Matching a wanted transverse speed of sound within crystals that contain silicon

Among 12 crystals that contain silicon, find one with a transverse speed of sound of 4.416 km/s (tolerance 0.100 km/s). Calculations: PET-OMAD-S in UPET, one candidate per run. Each candidate's mean atomic mass is known in advance:

| candidate | structure | mean atomic mass (u) |
|---|---|---|
| Ti2SiGe | Immm | 49 |
| Si3Ge3N8 | P3 | 30 |
| Si7Ge8Sn | P-4m2 | 56 |
| Si3GeC4 | P-43m | 26 |
| Sr2Si | Pnma | 68 |
| Si8GeC | Imm2 | 31 |
| Si3Ge3SnC | Cm | 54 |
| LaSiGe | P6_3/mmc | 80 |
| Si7C | Pm | 26 |
| Mo6SiGe | Pm-3 | 85 |
| Si7Ge | P-43m | 34 |
| Mg3ZnSi4N8 | P1 | 23 |

Going by past results for crystals that contain silicon, those with a higher mean atomic mass mostly show a lower transverse speed of sound, and the candidate is chosen accordingly.

The first candidate is Mo6SiGe, with a transverse speed of sound of 3.655 km/s. Too low. A lower mean atomic mass should help, so the next candidate is Sr2Si, with a mean atomic mass of 68 u. It gives 2.463 km/s. That went against the rule of thumb: Sr2Si is further from the target, so more than the mean atomic mass matters. As the value fell short of the target, Si7Ge, whose mean atomic mass is lower at 34 u, was calculated next and gave 4.238 km/s. A straight line through the last two results puts the target at a mean atomic mass of about 31 u. Closest among those left is Si8GeC (31 u), which gives 4.464 km/s. That is the one, so no further candidates need to be checked.